## Screening films with (110) faces that contain selenium for a target ionisation energy

The question here is which of 8 films with (110) faces that contain selenium has an ionisation energy of 6.311 eV, to within 0.060 eV. I calculated the ionisation energy of the candidates one after another with PBEsol, using GPAW. From earlier calculations, I compiled the mean nearest-neighbour distance of all candidates, as listed below.

| candidate | crystal structure | film | mean nearest-neighbour distance (Å) |
|---|---|---|---|
| Sn4Pb2Te3Se3(110) | P2/m | 3.8 Å | 2.757 |
| GaInTl2Se4(110) | P2/m | 10.2 Å | 2.718 |
| BeSe(110) | zinc blende | 3.6 Å | 2.134 |
| GaAgSe2(110) | I-42d | 6.3 Å | 2.423 |
| ScCuSe2(110) | I-42d | 6.0 Å | 2.377 |
| HfTiSe4(110) | I4_1/amd | 9.3 Å | 2.432 |
| Sn2SeS3(110) | Imm2 | 5.2 Å | 2.496 |
| Rb2Se3(110) | Cmc2_1 | 12.5 Å | 2.784 |

Among films with (110) faces that contain selenium, a larger mean nearest-neighbour distance has in earlier calculations mostly gone together with a lower ionisation energy, and I relied on this to choose the next candidate. I started the search with ScCuSe2(110), whose ionisation energy came out as 5.400 eV. The result lies below the target, which calls for a smaller mean nearest-neighbour distance. I took BeSe(110), at 2.134 Å, and its calculation gave 6.311 eV. With this result inside the tolerance, I identified this crystal as the one sought.